Calculations with PW91 in GPAW 26.7.0 were used to find which of 14 crystals that contain aluminium has a bulk modulus of 173.0 GPa, within 5.0 GPa. We calculated one candidate at a time.

The table below lists the mean nearest-neighbour distance of each candidate, taken from earlier calculations.

```
candidate    structure  mean nearest-neighbour distance (Å)
AlSb       zinc blende                                2.689
ScAlN2          P4/mmm                                2.161
LiAl3       Cu3Au type                                2.854
YAlN2           P4/mmm                                2.290
GaAl3As4         P-43m                                2.482
Al3Rh       Cu3Au type                                2.745
GaAlAs2          P-4m2                                2.483
AlP        zinc blende                                2.384
Al4SbAs3         P-43m                                2.520
Ga3AlAs4         P-43m                                2.485
AlAs       zinc blende                                2.480
LuAl3       Cu3Au type                                2.965
AlSb          wurtzite                                2.686
AlGaSbP           Pmm2                                2.491
```

Among crystals that contain aluminium, a larger mean nearest-neighbour distance mostly goes with a lower bulk modulus, according to earlier results. We use this to guide the search.

The first calculation, for Ga3AlAs4, gave 64.6 GPa.

With the result below the target, we turned to ScAlN2, whose mean nearest-neighbour distance of 2.161 Å is smaller. It yielded 215.7 GPa.

A straight line through the last two results puts the target at a mean nearest-neighbour distance of about 2.253 Å. Of the remaining candidates, YAlN2 comes nearest, at 2.290 Å, and it gave 176.4 GPa.

It is therefore the crystal that was looked for. The search required three runs.